# Selection among crystals of space group Pmn2_1 that contain germanium by Debye temperature

Among 13 crystals of space group Pmn2_1 that contain germanium, a crystal is sought whose Debye temperature is 380.2 K ± 8.0 K. Candidates are calculated one by one with PET-OMat-S in UPET 0.3.1. The mean nearest-neighbour distance of each candidate is known from earlier calculations and is listed below.

| candidate | mean nearest-neighbour distance (Å) |
|---|---|
| NiIrGe | 2.4598 |
| Pd2SiGe | 2.4957 |
| Fe4Co2SiGe | 2.4272 |
| TiIrGe2 | 2.5512 |
| NiIrGe2 | 2.4390 |
| TiCoGe2 | 2.4802 |
| FeNiGe2 | 2.3506 |
| NiIrSiGe | 2.3920 |
| AuPdGe2 | 2.5833 |
| NiRuGe2 | 2.4254 |
| NiPtGe | 2.3940 |
| NiPdGe2 | 2.4406 |
| Ni4SiGe3 | 2.3415 |

Among crystals of space group Pmn2_1 that contain germanium, a larger mean nearest-neighbour distance has in earlier results mostly gone with a lower Debye temperature. The choice of candidates follows this rule.

Starting with AuPdGe2, the calculated Debye temperature is 195.1 K. The result falls short of the target. The next candidate has a smaller mean nearest-neighbour distance: NiRuGe2 (2.4254 Å), giving 382.9 K. With this result the crystal matches the target of 380.2 K within the tolerance, and the search stops.